The biaxial strain in the plane normal to [111] at which Al2Au (Fm-3m) reaches the wanted pressure

The pressure of Al2Au (Fm-3m) should come to -0.6 GPa, within 0.2 GPa. I searched for the biaxial strain in the plane normal to [111] that does this, using PBE in the unnamed code. Keep in mind that the settings are limited to -1.67, -1.25, -0.83, -0.42, +0.42, +0.83, +1.25, +1.67 and +2.08 %.

The first run, at +1.25 %, gave -1.5 GPa.

The value so far is too low. We know that stretching a crystal lowers the pressure in it. So I tried -0.83 % next. It gives 1.0 GPa.

From the last two runs, a linear estimate gives roughly +0.50 %. So I ran +0.42 %, the nearest setting. That gave -0.5 GPa.

This lies within the tolerance of the target. The search took three runs.